The strain along [100] under uniaxial stress is sought at which Mg2ZnCdSe4 (Pm) has a uniaxial stress of 1.484 GPa, to within 0.100 GPa. The uniaxial stress is calculated with r2SCAN+D3(BJ) using the unnamed plane-wave code. Runs can be performed at -2, -1, +1 and +2 %, and at no other setting.

The first run, at +1 %, gives 0.709 GPa.

It is known that more stretching needs more tensile stress. As the value was too low, the search moved to +2 %, and the result was 1.438 GPa. The deviation from the target is within the tolerance. The search therefore ends.